## Search among crystals that contain yttrium for a crystal with the wanted Young's modulus

The question is which of 10 crystals that contain yttrium has a Young's modulus of 222.4 GPa, to within 10.0 GPa. The Young's modulus is calculated for one candidate at a time with PET-OMat-S in UPET 0.3.1.

Values of formation energy already calculated for the candidates:

```
candidate  structure  formation energy (eV/atom)
LiY2MgNi        Cmmm                      -0.195
YSc2Ga2N5        R3m                      -1.089
YSc4N5          Immm                      -1.895
YFe2ReSi2       Cmmm                      -0.468
LaYAl2Si2       Imm2                      -0.626
LaY             R-3m                       0.008
CaY2Se4         P2/m                      -1.932
YScN2           Imma                      -1.813
YGaN2         P4/mmm                      -0.697
Y2ScAl2N5       C2/m                      -1.427
```

Earlier results for crystals that contain yttrium show that those with a higher formation energy mostly have a lower Young's modulus, which guides the choice here. The first candidate is YScN2, and its Young's modulus comes out as 309.3 GPa. As the result is above the target, the next candidate should have a higher formation energy. Y2ScAl2N5, at -1.427 eV/atom, comes out at 223.1 GPa. This crystal meets the target of 222.4 GPa, so no further candidates need checking.